For Si3Ge3N8 (Imm2), the share of Ge replaced by Hf is changed until the lattice parameter b comes to 6.1746 Å, within 0.0100 Å. Method: PET-OMat-S. Program: UPET 0.3.1. Runs are available only at 0, 33.3, 66.7 and 100 %.

Run 1 at 0 % gives 5.7008 Å. First run: extreme setting, value too low. Remaining settings lie on one side. Run at 33.3 % gives 5.8341 Å. Still short of the target, in the right direction. The next run is at 66.7 %, giving 6.1741 Å. This meets the target of 6.1746 Å. No further runs.